**The maximum zone-centre phonon frequency without LO shift of crystals of space group P-42m and the choice of a suitable crystal**

From 12 crystals of space group P-42m, a crystal is to be identified whose maximum zone-centre phonon frequency without LO shift is 759.8 cm⁻¹, within 20.0 cm⁻¹. The maximum zone-centre phonon frequency without LO shift is obtained one candidate at a time from PBEsol calculations in VASP. The bulk modulus of each candidate is known from earlier calculations and is listed below.

```
candidate  bulk modulus (GPa)
Ga4SbAs2P               66.51
Al2CdTe4                33.40
Si5Sn2Pb                64.10
Al4SbAsP2               72.75
YAl2GaN4               165.27
Cd4Te2SeS               48.18
Si5Sn2C                 85.15
AlGa2BN4               226.33
Y2ScGaN4               131.86
Al2GaInP4               80.73
Y2ScAlN4               137.81
ScGaB2N4               235.33
```

Since earlier results for crystals of space group P-42m show that a higher bulk modulus mostly accompanies a higher maximum zone-centre phonon frequency without LO shift, this relation serves as a guide in choosing among the candidates.

The first candidate is Cd4Te2SeS, whose maximum zone-centre phonon frequency without LO shift comes out as 243.2 cm⁻¹. To raise the result, the search moves to a higher bulk modulus: AlGa2BN4, with 226.33 GPa, gives 751.8 cm⁻¹. The search is thus complete: this crystal meets the requirement within the tolerance.